## Finding the strain along [100] under uniaxial stress that gives Al5CoNi4 (P4/mmm) a chosen transverse strain

The question was at which strain along [100] under uniaxial stress the transverse strain of Al5CoNi4 (P4/mmm) reached -0.19 %, within 0.04 %. We answered it with PET-MAD-S 1.6 calculations in UPET. We could run the calculations at -1, -0.5, +0.5 and +1 % and at no other settings.

A first run at +1 % came out at -0.38 %. So far the result was too low. It is known that a crystal that is stretched in one direction usually shrinks across it. That pointed to -0.5 % as the next setting. The run gave 0.16 %. A straight line through the last two runs reached the target at about +0.47 %. The nearest available setting was +0.5 %. It gave -0.20 %. That fell within the tolerance. No further run was needed.